12 crystals of space group C2/m are candidates. Target formation energy: −3.2535 eV/atom, within 0.1000 eV/atom. Each is calculated in turn with SevenNet-l3i5 in SevenNet 0.13.0.

The table gives the mean nearest-neighbour distance of each candidate, taken from earlier calculations.

| candidate | mean nearest-neighbour distance (Å) |
|---|---|
| GaInS3 | 2.436 |
| Si3GeO8 | 1.785 |
| Ti2CN | 2.138 |
| ZrHfCo2Ni2Si4 | 2.374 |
| PdTeSe | 2.599 |
| Sr2PtSeO6 | 1.994 |
| NbWSi4 | 2.646 |
| Lu2Si2O7 | 1.745 |
| BaAl2Ga2 | 2.842 |
| In2Ge2O7 | 1.837 |
| Mg3CdF8 | 2.033 |
| Ni3Sn4 | 2.611 |

The choice is guided by earlier results for crystals of space group C2/m: where the mean nearest-neighbour distance is larger, the formation energy is mostly higher.

1. Run 1 is Ni3Sn4, with formation energy at −0.2400 eV/atom.
2. The result is too high, so Lu2Si2O7 follows, its mean nearest-neighbour distance smaller at 1.745 Å. Result −3.2789 eV/atom.

This crystal lies within tolerance of the target, and the search is complete.